The search covers 10 crystals that contain gallium. Its aim is a volume per atom of 16.6 Å³, within 0.5 Å³. Each step is one calculation with AM05 in VASP. The candidates and their known mean atomic masses are listed below.

| candidate | structure | mean atomic mass (u) |
|---|---|---|
| GaTlSeS | R3m | 96.28 |
| GaInHgTe4 | I-4 | 127.93 |
| Sc3Al3Ga2Ru | P-62m | 50.70 |
| GaN | P6_3/mmc | 41.87 |
| GaNi3 | Cu3Au type | 61.45 |
| ScGa3 | Cu3Au type | 63.53 |
| Sc2GaInN4 | Cmmm | 41.31 |
| LiGaSeS | I2_12_12_1 | 46.92 |
| ScGaN2 | Fd-3m | 35.67 |
| GaCuS2 | I-42d | 49.35 |

For crystals that contain gallium, the mean atomic mass and the volume per atom tend to rise together. A higher mean atomic mass usually means a larger volume per atom. The search uses this pattern.

First, GaInHgTe4 is calculated. It gives 33.4 Å³. The target is lower. Hence GaNi3 is tried, whose mean atomic mass is lower at 61.45 u. Its value is 10.9 Å³. The value is too low. The search moves to a higher mean atomic mass. For GaTlSeS, with 96.28 u, the result is 22.4 Å³. The value is too high. The search moves to a lower mean atomic mass. For ScGa3, with 63.53 u, the result is 16.6 Å³. This result meets the target of 16.6 Å³. The search ends with this crystal.